# Finding the pressure that gives Mg2SiO4 (I4/mmm) a desired lattice parameter a

For Mg2SiO4 (I4/mmm), we searched for the pressure that brings the lattice parameter a to 3.484 Å, allowing a deviation of 0.003 Å, using PBE as implemented in SIESTA 5.4.2. Runs are available at 0, 2.5, 5 and 10 GPa and at no other settings.

At 10 GPa, the starting point, the result is 3.440 Å. The value so far is too low. Since pressure usually shortens the lattice parameters, the next run moved to 5 GPa, which gave 3.468 Å.

From a straight line through the last pair of results, the target should be reached near 2.1 GPa. The nearest setting available to us is 2.5 GPa, and it yields 3.486 Å. The result falls within the tolerance, so this setting is the one we keep.